Using SIESTA with WC, runs for MgZn3O4 (Pm) at different values of share of Zn replaced by Cd are made until the lattice parameter b comes within 0.020 Å of 3.395 Å. Of all possible settings, only 0, 16.7, 50, 83.3 and 100 % can be used in a run.

A first run is made at 50 % and gives 3.352 Å.

That is too low, and one run does not show which way to move, so a second run goes at 100 %. It gives 3.487 Å.

With the target between the results at 50 % and 100 %, a point in between, 83.3 %, comes next, yielding 3.435 Å.

No setting meets the tolerance. 50 % and 83.3 % are neighbours and bracket 3.395 Å, yet both miss. The nearer one is 83.3 %, with 3.435 Å. Linear interpolation puts the target at roughly 67 %.